Finding a crystal with a chosen Young's modulus among crystals that contain oxygen

Which of 13 crystals that contain oxygen had a Young's modulus of 73.22 GPa, within 7.00 GPa? To find out, we calculated the Young's modulus of one candidate at a time, using PBE in VASP 6.6.1. For each candidate, the formation energy was available from earlier calculations, and we gathered these values into the table below.

```
candidate,structure,formation energy (eV/atom)
Ca2TaAlO6,P4/mmm,-3.00
Zn2SeO,Cmmm,-0.96
HfGeN2O,Cc,-1.28
Y2SiGeO7,Cm,-2.93
AlGaIn2O6,R3,-1.94
ScInO3,R32,-2.52
Be3CdO4,I-42m,-2.10
MgCo2O3,P3m1,-1.32
MgGeO3,R-3,-2.13
Cd2Sn3O8,C2/m,-1.46
NbCuO3,R-3c,-1.92
CaO,rock salt,-2.97
TiPbSeO2,P4/mmm,-1.60
```

Our choice was guided by earlier results for crystals that contain oxygen. In those, a higher formation energy had mostly come with a lower Young's modulus.

The first candidate was Cd2Sn3O8, and its Young's modulus came out as 94.20 GPa. This was too high, so next we chose a crystal with a higher formation energy: HfGeN2O, whose formation energy is −1.28 eV/atom. It gave 87.45 GPa. Since the value was too high, the next candidate needed a higher formation energy. We took Zn2SeO (−0.96 eV/atom), which gave 70.10 GPa. This crystal met the target of 73.22 GPa within the tolerance, so we stopped.